The mean nearest-neighbour distance of crystals of three elements: looking for a target value

The target is a mean nearest-neighbour distance of 2.5072 Å, within 0.0100 Å, among 14 crystals of three elements. Calculations with Stillinger-Weber in LAMMPS 22 Jul 2025 were done for one candidate at a time. For each candidate, the known mean atomic mass is shown in the table below.

```
candidate         mean atomic mass (u)
Hg5SeS4 (I-4m2)                  121.0
Cd6SeS5 (Cm)                      76.1
Zn5CdS6 (P3m1)                    52.6
CdZnS2 (I-42d)                    60.5
ZnHgSe2 (Cm)                     106.0
HgCdSe2 (Pmn2_1)                 117.7
Hg6Te5Se (Cm)                    160.0
ZnCd2S3 (C2)                      64.4
Zn4Te3Se (Pmm2)                   90.4
Cd3HgS4 (P3m1)                    83.3
Hg4Se3S (P-43m)                  133.9
Hg4Te3S (I-42m)                  152.2
Cd3Se2S (Cc)                      87.9
Cd8Se5S3 (R3m)                    86.9
```

For crystals of three elements, earlier results suggest that a higher mean atomic mass usually goes with a larger mean nearest-neighbour distance. This trend helped to decide which candidate to try next.

I began with Hg5SeS4, which gives 2.5480 Å. As this is too high, a crystal with a lower mean atomic mass was needed, and ZnHgSe2, at 106.0 u, gives 2.5026 Å. This lies close enough to the target of 2.5072 Å, so the search ended with this crystal after two runs.